**Matching a prescribed longitudinal speed of sound within a set of crystals of four elements**

Among 9 crystals of four elements, the aim is to find one with a longitudinal speed of sound of 6.28 km/s, within 0.10 km/s, calculating one candidate at a time with PET-MAD-S 1.6 in UPET. Listed in the following table is the mean nearest-neighbour distance of each candidate, as obtained in earlier calculations.

| candidate | mean nearest-neighbour distance (Å) |
|---|---|
| AlGaW2B2 (Amm2) | 2.1657 |
| Al2Ga2Sb3As (R3m) | 2.5836 |
| AlGa3Sb2As2 (Amm2) | 2.5294 |
| TiWSiC (R3m) | 2.2362 |
| Y4Sc3InN8 (P2/m) | 2.3220 |
| WMoS2O2 (Cmmm) | 2.1319 |
| Na2Mg2SbAs (Pccm) | 2.8626 |
| AlCdAgTe3 (Cm) | 2.6752 |
| TiTa2Nb2Ru5 (P4/mmm) | 2.7030 |

For crystals of four elements, earlier results indicate that a larger mean nearest-neighbour distance usually comes with a lower longitudinal speed of sound. The search uses this as a guide.

The first candidate is WMoS2O2, with a longitudinal speed of sound of 6.83 km/s.

With the value too high, TiWSiC follows, having a larger mean nearest-neighbour distance of 2.2362 Å. It gives 6.14 km/s.

The last two results, joined by a straight line, point to a mean nearest-neighbour distance of about 2.2150 Å. With 2.1657 Å, AlGaW2B2 comes closest of the remaining candidates. Its result is 6.28 km/s.

With this result inside the tolerance, the search among crystals ends after three runs.